The aim was to find the strain along [001] under uniaxial stress at which the volume per atom of AlGaSbN (Pc) reached 18.76 Å³, within 0.01 Å³. Calculations with PBE in VASP were used to answer this. The set of settings at which runs could be made was restricted to 0, +0.5, +1 and +1.5 %.

The first run, at 0 %, gave 18.67 Å³. Because stretching a crystal usually gives it more volume, a result that was too low indicated which side to search next. The workflow ran +1 % and obtained 18.79 Å³.

Since the target fell between the values at 0 % and +1 %, +0.5 % was chosen next. It gave 18.72 Å³. The workflow stopped without success. Neither +0.5 % nor +1 %, adjacent among the available settings, gave a result within the tolerance, although the target of 18.76 Å³ lay between them. +1 % was the closer, giving 18.79 Å³. A linear estimate put the matching setting at about +0.79 %.